The question here is which of the 14 films with (001) faces that contain oxygen comes to an ionisation energy of 6.14 eV, to within 0.20 eV. Calculations are done one candidate at a time, with r2SCAN in VASP 6.6.1. Before these calculations, all geometries had been optimised using PBE. For each candidate, the band gap is already known from earlier calculations and is given here.

| candidate | crystal structure | film | band gap (eV) |
|---|---|---|---|
| MgHf2O5(001) | Cmcm | 10.5 Å | 4.151 |
| Ba2Sr3O5(001) | – | 13 Å, Ba at the surface | 1.616 |
| TaNO(001) | P2_1/c | 10.3 Å | 2.172 |
| Na4IrO4(001) | I4/m | 7.1 Å | 0.770 |
| VO2(001) | P4_2/mnm | 4.3 Å | 0.224 |
| Si5S2O8(001) | – | 9 Å, S at the surface | 3.329 |
| Si5Se2O8(001) | – | 9 Å, Se at the surface | 2.833 |
| SiO2(001) | – | 9 Å, O at the surface | 4.082 |
| LaNbO4(001) | I4_1/a | 14.7 Å | 4.323 |
| GeSnO4(001) | P2/c | 5.1 Å | 3.194 |
| HfTiO4(001) | P2/c | 10.2 Å | 2.608 |
| MgTi2O5(001) | Cmcm | 15.2 Å | 2.555 |
| Ba2TiO4(001) | I4/mmm | 20.2 Å | 2.170 |
| HfO2(001) | I4_1/amd | 10.6 Å | 4.049 |

The choice was guided by earlier results for films with (001) faces that contain oxygen: where the band gap is larger, the ionisation energy is mostly higher as well. A first calculation for GeSnO4(001) returns 8.97 eV. As the result exceeds the target, the next candidate has a smaller band gap. Na4IrO4(001) (0.770 eV) yields 3.99 eV. Taking the last two results as points on a straight line places the target at a band gap near 1.817 eV. With 1.616 eV, Ba2Sr3O5(001) is the nearest remaining candidate. It gives 2.32 eV. The result for Ba2Sr3O5(001) moved away from the target, against the rule of thumb, so band gap does not decide the matter on its own. The search continues. To bring the value up, a candidate with a larger band gap is needed. Si5Se2O8(001), whose band gap is 2.833 eV, gives 6.77 eV. Draw a straight line through the last two results. It reaches the target near a band gap of 2.661 eV. The closest remaining candidate is HfTiO4(001) (2.608 eV), and it gives 6.34 eV. This crystal meets the target within the tolerance, and the search finished after five runs.